# Searching crystals that contain tantalum for a wanted phonon-limited resistivity at 300 K

Which of 10 crystals that contain tantalum has a phonon-limited resistivity at 300 K of 27 μΩ cm, within 1 μΩ cm? To answer this, we run PBEsol calculations in the unnamed code, one candidate at a time. Earlier calculations supply the Drude plasma energy for all candidates, and I list them here.

```
candidate          Drude plasma energy (eV)
TaPd2 (Immm)                          5.598
TaPd (P4/nmm)                         4.934
TaNi2Si2 (I4/mmm)                     4.014
TaIr (P4/mmm)                         7.668
TaNi (P4/nmm)                         4.886
TaPt (P4/mmm)                         6.575
Ta3Mo (Fm-3m)                         8.535
TaPt (P4/nmm)                         5.125
TaRh (P4/mmm)                         7.494
TaAu (P4/mmm)                         6.885
```

Earlier results show a trend for crystals that contain tantalum. When their Drude plasma energy is higher, their phonon-limited resistivity at 300 K is mostly lower, so I let this guide the choice.

1. The search opens with TaNi, which gives 15 μΩ cm.
2. To raise the result, we look for a crystal with a lower Drude plasma energy. TaNi2Si2, at 4.014 eV, gives 26 μΩ cm.

The result falls within the tolerance, so this is the crystal the search is after.